Search over biaxial strain in the (001) plane for a wanted mean nearest-neighbour distance in PtSeS (C2/m)

For PtSeS (C2/m), find the biaxial strain in the (001) plane that gives a mean nearest-neighbour distance of 2.433 Å, within 0.001 Å. Method PBE+D3(BJ), program VASP. Choice of setting is restricted to -2.4, -1.6, -0.8 and 0 %.

First run at -2.4 %: 2.422 Å. Value too low. Because stretching a crystal usually moves its atoms apart, the search moves to -0.8 %. Result: 2.437 Å. A straight line through the last two runs reaches the target near -1.23 %. The nearest available setting is -1.6 %, which gives 2.430 Å. Between -1.6 % and -0.8 % the result crosses the target of 2.433 Å, but both miss the tolerance, and there is no setting between them. Best result: 2.430 Å, for -1.6 %. A straight line between the two reaches the target near -1.26 %.